Target mean nearest-neighbour distance of Al3InN4 (P3m1): scan in strain along [0001] under uniaxial stress

Target: mean nearest-neighbour distance of Al3InN4 (P3m1) equal to 1.901 Å (tolerance 0.001 Å). Varied: strain along [0001] under uniaxial stress. Method: PBEsol, VASP 6.6.1. The permitted settings are -3.6, -2.4, -1.2 and 0 %. No other values can be requested.

At 0 %, the first calculation yields 1.914 Å. The current value is too high. Since stretching a crystal usually moves its atoms apart, the next setting is -1.2 %, which gives 1.907 Å.

A linear estimate based on the last two runs gives -2.2 %. The closest available setting is -2.4 %. It yields 1.901 Å. That lies within the tolerance, so no further runs are made.